In this section I look among 13 crystals of space group I-4m2 for one whose band gap is 0.952 eV, to within 0.100 eV. Each candidate was calculated in turn with LDA, using GPAW 26.7.0. The table below gives the mean nearest-neighbour distance for each candidate, as obtained in earlier calculations.

```
candidate   mean nearest-neighbour distance (Å)
SnPbTeSe                                 3.0321
LaGa3Au                                  2.6569
Al2GaSbAs2                               2.4854
HfTiO4                                   1.9632
Al3AsP2                                  2.3735
GeBiSbTe4                                2.9526
LaGa3Ag                                  2.6578
TiSiO4                                   1.7903
YTaO4                                    1.9914
HfGeO4                                   1.9157
ZrHfSi2O8                                1.7063
GaIn2As3                                 2.5301
CdHg2Te3                                 2.7751
```

My choice is guided by earlier results for crystals of space group I-4m2, in which those with a larger mean nearest-neighbour distance mostly show a smaller band gap.

1. The search starts with HfTiO4. Its band gap is 2.268 eV.
2. Since the value exceeds the target, the next candidate should have a larger mean nearest-neighbour distance. I chose Al3AsP2 (2.3735 Å) and obtained 1.337 eV.
3. A straight line through the last two results puts the target at a mean nearest-neighbour distance of about 2.5432 Å. Of the remaining candidates, GaIn2As3 comes nearest, at 2.5301 Å, and it gives 0.000 eV.
4. On a linear estimate, the target corresponds to a mean nearest-neighbour distance of about 2.4186 Å. Among the candidates not yet tried, Al2GaSbAs2 is closest with 2.4854 Å. Its result is 0.974 eV.

The search is over: this is the crystal that meets the target of 0.952 eV.